Here we search for the pressure that gives Nb2WC3 (P-3m1) a mean nearest-neighbour distance of 2.1904 Å, with a tolerance of 0.0010 Å, by running CHGNet 0.3.0 calculations in the chgnet package. Runs are available at 0, 2.5, 5, 7.5 and 10 GPa and at no other settings.

Starting at 0 GPa, the calculation returns 2.2183 Å. Our current value is too high. Because pressure usually brings the atoms closer together, the next run uses 2.5 GPa, and the result is 2.2114 Å.

The straight line through our last two points crosses the target near 10.1 GPa. Running at 10 GPa, the closest setting, gives 2.1909 Å. That result is close enough to 2.1904 Å, and we can stop.